Question: which biaxial strain in the (001) plane brings the density of TiAg (P4/nmm) to 7.50 g/cm³, within 0.01 g/cm³? Method: PBE in SIESTA 5.4.2. The choice of setting is limited to -3, -2, -1 and 0 %.

At 0 %, the first result is 7.39 g/cm³.
So far the result is too low. Since stretching a crystal usually lowers its density, the search moves to -1 %. The value there is 7.44 g/cm³.
By a straight line through the last two results, the target lies at about -2.2 %. -2 % is the nearest setting that can be used. It gives 7.50 g/cm³.
This is within tolerance. The search ends at -2 %, with 7.50 g/cm³, after three runs.

The complete set of runs is tabulated here in sequence.

```
strain (%)	density (g/cm³)
0	7.39
-1	7.44
-2	7.50
```